## Search over pressure for a target minimum direct gap in Cs2TiCu2Se4 (P4_2/mcm)

For Cs2TiCu2Se4 (P4_2/mcm), runs with PBEsol in VASP search for the pressure that brings the minimum direct gap to 1.578 eV, within 0.005 eV. Runs are possible only at 0, 0.5, 1, 1.5 and 2 GPa.

The search begins at 0 GPa, with a result of 1.588 eV. Too high: that was the outcome of the first run, made at the end of the available range. With the search now confined to one side, 0.5 GPa is tried next and gives 1.564 eV. Between 0 GPa and 0.5 GPa lies the target, 1.578 eV, but neither of these neighbouring settings comes within the tolerance. 0 GPa gives the closest result, 1.588 eV. Interpolating linearly between the two results gives an estimate of about 0.21 GPa.